For La4InSi4Sn (P4/m), the pressure is sought at which the lattice parameter c equals 4.4185 Å, within 0.0020 Å. Calculations with PBE, carried out in VASP, provide the answer. It should be understood that results can be obtained solely at 0, 1.5, 3, 4.5 and 6 GPa.

The initial run is made at 0 GPa. It gives 4.4533 Å. The next run uses 1.5 GPa and gives 4.4423 Å. This setting was chosen because the value so far was too high, and pressure usually shortens the lattice parameters. On a linear estimate from the preceding two runs, the target should be met near 4.7 GPa. The next run is at 4.5 GPa, the nearest setting available, and gives 4.4288 Å. A straight line through the last two runs reaches the target at about 6.8 GPa. The nearest available setting is 6 GPa, which gives 4.4195 Å. The deviation from the target is within the tolerance, and the search ends here.

The table below records each run in the sequence in which it was performed.

```
pressure (GPa)   c (Å)
0               4.4533
1.5             4.4423
4.5             4.4288
6               4.4195
```